Among 11 crystals that contain titanium, one with a formation energy of -0.707 eV/atom to within 0.100 eV/atom is sought. Candidates are calculated one after another, using PBEsol in Quantum ESPRESSO 7.5.

Earlier calculations give the following values of mean nearest-neighbour distance for the candidates.

```
candidate,structure,mean nearest-neighbour distance (Å)
Ca3Ti2SnO9,Cmmm,2.05
Ti2RhRu,P4/mmm,2.65
ZrHf2TiNb2N6,C2,2.17
TiGe2SnO6,P4/mmm,2.09
TiTa,I4_1/amd,2.81
ZrHf2TiO8,Pmm2,2.02
Ti2NbW3C6,C2/m,2.15
TiCo2IrSi4,Pm,2.39
TiMo3N4,P2/m,2.14
TiSi5N8,I-4,1.75
Ti3Al2W3C4,P3m1,2.21
```

The selection relies on a trend seen in earlier results for crystals that contain titanium: a larger mean nearest-neighbour distance mostly accompanies a higher formation energy.

The first calculation, for TiTa, gives 0.058 eV/atom. The result is too high. The next candidate therefore has a smaller mean nearest-neighbour distance: Ti2RhRu, at 2.65 Å, which gives -0.745 eV/atom. The value is within the tolerance of the target, so this is the crystal that was looked for, and two runs were needed.